### Selecting from crystals of two elements by volume per atom

For 16 crystals of two elements, PBE calculations in VASP determine the volume per atom one crystal at a time until one matches 9.27 Å³ within 0.50 Å³. Below, we list the mean atomic mass that is already known for each candidate.

```
candidate            mean atomic mass (u)
GaCu (P3m1)                            67
Ti3Al5 (P4/mmm)                        35
AgAu (CsCl type)                      152
CdPt3 (Cu3Au type)                    174
SiC (WC type)                          20
Cu2O (Pn-3m)                           48
MnCo7 (P4/mmm)                         58
NiP2 (C2/c)                            40
CdAs (wurtzite)                        94
FeNi9 (P-6m2)                          58
BeHg2 (Amm2)                          137
Au2Bi (P6_3/mmc)                      201
Si9C (I-4)                             26
AlAg3 (Fm-3m)                          88
MnZn3 (R-3m)                           63
HfCr2 (cubic Laves)                    94
```

This trend holds for crystals of two elements in earlier results: as the mean atomic mass gets higher, the volume per atom mostly gets larger. It guides which candidate comes next.

1. We start with MnZn3, whose volume per atom comes out as 14.36 Å³.
2. Since the value is too high, we move to a lower mean atomic mass and calculate SiC (20 u), which yields 9.13 Å³.

The result falls within the tolerance of the target, so this crystal is the one sought, found after two runs.